**Selecting the share of Hf replaced by Re for a given mean nearest-neighbour distance in HfSeS (single layer)**

The question considered here is which share of Hf replaced by Re brings the mean nearest-neighbour distance of HfSeS (single layer) to 2.4483 Å, to within 0.0040 Å. It is answered by calculations in CP2K 2026.2 with PBE. Runs were possible at 0, 33.3, 66.7 and 100 % only, and the discussion below is confined to these settings.

The first calculation, at 33.3 %, gives 2.4809 Å. Because the value is too high and one run does not show which way to move, a second setting, 66.7 %, is tried. The result there is 2.4564 Å.

The previous step brought the value closer to the target without reaching it. Continuing in the same direction, a run at 100 % yields 2.4456 Å. The result agrees with the target of 2.4483 Å to within the tolerance, so no further runs are required.